The minimum direct gap of Ga2O3 (C2/m) as a function of strain along [100] under uniaxial stress

This section follows a search for the strain along [100] under uniaxial stress at which the minimum direct gap of Ga2O3 (C2/m) equals 2.099 eV within 0.008 eV, using PBE in Quantum ESPRESSO 7.5. Runs exist for -2, -1, 0, +1 and +2 % and for no other settings, so the question has to be answered on this grid.

We start at 0 % and obtain 2.024 eV.

Too low, then. To learn which way to go, a second run is made at +1 %, and it gives 1.983 eV.

A straight line through the last two runs reaches the target at about -1.8 %. The nearest setting available is -2 %, which gives 2.099 eV.

This is within the tolerance of the target, so the search ends here.